Among 13 point defects in crystals that contain aluminium I want to find one with a substitution energy of 2.16 eV, within 0.20 eV. The substitution energy is computed with PBEsol in the unnamed plane-wave code for one candidate after another.

Earlier calculations give me the change in volume per atom for each candidate, as follows.

| candidate | crystal structure | defect | change in volume (%) |
|---|---|---|---|
| TaAlCoRu | P4mm | Ni-doped, cell of 32 atoms | -0.62 |
| AlCo2Si2 | P-3m1 | Zn-doped, cell of 45 atoms | 0.02 |
| Al5Ni3 | C2/m | Cd-doped, cell of 32 atoms | 1.34 |
| TiAlCo2 | Heusler | Si-doped, cell of 32 atoms | -0.49 |
| Al5GaAs3P3 | P3m1 | Pb-doped, cell of 48 atoms | 1.21 |
| AlIn3N4 | Pm | Zn-doped, cell of 32 atoms | 0.82 |
| TiNbAl12W2 | I4/mmm | Hg-doped, cell of 32 atoms | 0.90 |
| Al5NiCu | R3m | In-doped, cell of 28 atoms | 2.19 |
| AlIr | CsCl type | Au-doped, cell of 32 atoms | 1.18 |
| Ti5Al2C3 | R-3m | Ge-doped, cell of 40 atoms | -0.56 |
| TaAlO4 | C2/m | Cl-doped, cell of 36 atoms | 2.76 |
| Na7Al3O8 | P-1 | Ga-doped, cell of 36 atoms | 0.67 |
| Al5Mo | P6_322 | Ge-doped, cell of 36 atoms | -0.02 |

Earlier results for point defects in crystals that contain aluminium show that those with a larger change in volume per atom mostly have a higher substitution energy. I use this to guide my choice.

For Ge-doped Al5Mo, the first candidate, I find 0.33 eV.

The value falls short, so I look for a larger change in volume per atom and pick Au-doped AlIr, at 1.18 %. Its result is 2.08 eV.

The result lies within the tolerance of the target, which makes this the crystal I wanted.